**Which of the crystals that contain europium has the wanted maximum atomic spin moment**

There are 12 crystals that contain europium to choose from. The aim is a maximum atomic spin moment of 6.796 μB, within 0.010 μB. Candidates are calculated one after the other with PBEsol in the unnamed code. We begin with known results. Earlier calculations provide the volume per atom of each candidate, as listed below.

```
candidate     structure  volume per atom (Å³)
EuBi3            P4/mmm                 29.81
Eu2Al5GaPt2        Amm2                 19.41
EuHfAgWO6         F-43m                 12.75
EuAl2GaAs          P3m1                 21.58
Eu3In2O5F2       I4/mmm                 15.35
EuIn2As2       P6_3/mmc                 26.88
EuB6              Pm-3m                 10.04
Eu3Zn6As5P         P31m                 20.44
Eu6InAg           P-6m2                 30.49
La3Eu3Ga2O10       Fmm2                 14.06
EuIn2Bi2          P-3m1                 31.74
Eu2HgTe2Se       I4/mmm                 30.23
```

Earlier results suggest a rule that holds for crystals that contain europium. Where the volume per atom is larger, the maximum atomic spin moment is mostly larger as well. We follow this rule in choosing candidates.

We begin with La3Eu3Ga2O10. The result is 6.453 μB.

The result lies below the target. We therefore turn to a crystal with a larger volume per atom: EuIn2Bi2, at 31.74 Å³. Its value is 6.889 μB.

A linear estimate from the last two results points to a volume per atom near 27.97 Å³. The closest candidate left is EuIn2As2, with 26.88 Å³. Its value is 6.767 μB.

Drawing a straight line through the last two points, we expect the target at a volume per atom of roughly 28.04 Å³. We take EuBi3 (29.81 Å³), the nearest remaining. The result is 6.799 μB.

With this result the target is met. The search ends here.